**Finding the strain along [0001] under uniaxial stress at which BeO (wurtzite) reaches a target volume per atom**

Which strain along [0001] under uniaxial stress gives BeO (wurtzite) a volume per atom of 6.86 Å³? We accept results within 0.01 Å³. The calculations use VASP 6.6.1 with PBEsol. We can only run the calculation at -3, -1.5, 0, +1.5 and +3 %. No other settings are available.

The first setting is 0 %. It gives 6.89 Å³.
So far the result is too high. Because stretching a crystal usually gives it more volume, the next setting is -1.5 %. It gives 6.82 Å³.
So none of the available settings works. The results for the neighbours -1.5 % and 0 % enclose 6.86 Å³, yet both lie outside the tolerance. The nearer one is 0 %, with 6.89 Å³. A straight line through both results reaches 6.86 Å³ near -0.6 %.